### The product of resistivity and mean free path of crystals of space group P-4m2: a screening study

Which of 9 crystals of space group P-4m2 has a product of resistivity and mean free path of 7.770 ×10⁻¹⁶ Ω m², within 0.500 ×10⁻¹⁶ Ω m²? The product of resistivity and mean free path is calculated with r2SCAN in the unnamed plane-wave code, one candidate at a time.

Previously calculated values of volume per atom are as follows.

\begin{tabular}{lr}
\hline
candidate & volume per atom (Å³) \\
\hline
Zr2PdSb3 & 22.54 \\
In2Au2SnSb & 24.89 \\
WSiC2 & 11.79 \\
In2Cu2SnSb & 21.80 \\
VWC2 & 12.09 \\
In2Ag2SnSb & 25.12 \\
In2Ni2SnSb & 19.92 \\
WGeC2 & 12.80 \\
Zr2GaSb3 & 22.61 \\
\hline
\end{tabular}

Earlier results for crystals of space group P-4m2 show that a larger volume per atom mostly comes with a larger product of resistivity and mean free path. This trend guides the choice of candidates.

The calculation for In2Cu2SnSb, chosen first, gives a product of resistivity and mean free path of 12.603 ×10⁻¹⁶ Ω m².

The result is too high. The next candidate, In2Ni2SnSb, has a smaller volume per atom (19.92 Å³) and gives 14.873 ×10⁻¹⁶ Ω m².

With In2Ni2SnSb, the result moved away from the target instead of toward it. The volume per atom evidently does not account for everything, and the search continues. Since the value exceeds the target, a crystal with a smaller volume per atom is chosen next. This is VWC2, at 12.09 Å³, which gives 9.423 ×10⁻¹⁶ Ω m².

Too high. Moving to a smaller volume per atom, the next candidate is WSiC2 (11.79 Å³), with a result of 7.601 ×10⁻¹⁶ Ω m².

The search ends here, since this crystal meets the target within the tolerance.